### Screening crystals of space group Cm for a target minimum direct gap

I am looking for a crystal among 11 crystals of space group Cm whose minimum direct gap is 1.49 eV, give or take 0.10 eV. Each candidate is calculated separately with GLLB-SC in GPAW. I did not relax the structures in this step. They had been relaxed with r2SCAN beforehand. The mean atomic mass is already known for every candidate and is listed below.

<table>
<tr><th>candidate</th><th>mean atomic mass (u)</th></tr>
<tr><td>MgZn2Te3</td><td>90</td></tr>
<tr><td>Hf2Pt2SeS7</td><td>88</td></tr>
<tr><td>YScIn2N4</td><td>52</td></tr>
<tr><td>Cd5HgSeS5</td><td>83</td></tr>
<tr><td>ZnCdHgS3</td><td>79</td></tr>
<tr><td>Zr2SiGeO8</td><td>34</td></tr>
<tr><td>Cd5PbSe4S2</td><td>96</td></tr>
<tr><td>MgCd5SeS5</td><td>69</td></tr>
<tr><td>Y2Al3BN6</td><td>29</td></tr>
<tr><td>Mg3Zn3Cd2O8</td><td>39</td></tr>
<tr><td>Si5Ge3</td><td>45</td></tr>
</table>

Earlier results for crystals of space group Cm show that those with a higher mean atomic mass mostly have a smaller minimum direct gap. This relation guides the choice among the candidates.

The first calculation, for MgCd5SeS5, gives a minimum direct gap of 2.54 eV. Above the target, so next comes Hf2Pt2SeS7, whose mean atomic mass is higher at 88 u. It gives 1.43 eV. That matches the target of 1.49 eV, and the search ends after two runs.